Using WC in SIESTA, we calculate the band gap of 16 crystals of three elements in sequence until one reaches 1.8 eV within 0.2 eV. All structures had been relaxed with PBE prior to these calculations. For all candidates, the mean atomic mass is available beforehand:

```
candidate,mean atomic mass (u)
LaClO (P4/nmm),63.45
ZnSnO3 (C2/m),46.42
ZrSiO4 (I4_1/a),30.55
GaIn4Bi5 (I-4m2),157.39
VFeSb (half-Heusler),76.18
HfGeO4 (I4_1/a),52.52
Al2SeS (Pmn2_1),41.25
TiVO4 (Pmn2_1),27.13
AlIn3N4 (C2/m),53.43
Mn2ZnSe4 (spinel),70.16
Ga6P5N (P31m),48.93
Al3InP4 (P-43m),39.96
MgMn2O4 (Fddd),28.31
LaCu2Si2 (I4/mmm),64.43
Mn2ZnAu (P4/mmm),93.06
AlCuPt (Imm2),95.20
```

Guided by earlier results for crystals of three elements, in which the band gap is mostly smaller where the mean atomic mass is higher, the search proceeds accordingly.

The first candidate is VFeSb, with a band gap of 0.3 eV. Too low: the next candidate needs a lower mean atomic mass. ZnSnO3, at 46.42 u, yields 1.5 eV. A straight line through the last two results puts the target at a mean atomic mass of about 38.98 u. Of the remaining candidates, Al3InP4 comes nearest (39.96 u) and gives 1.7 eV. After three runs, Al3InP4 satisfies the target with a value of 1.7 eV.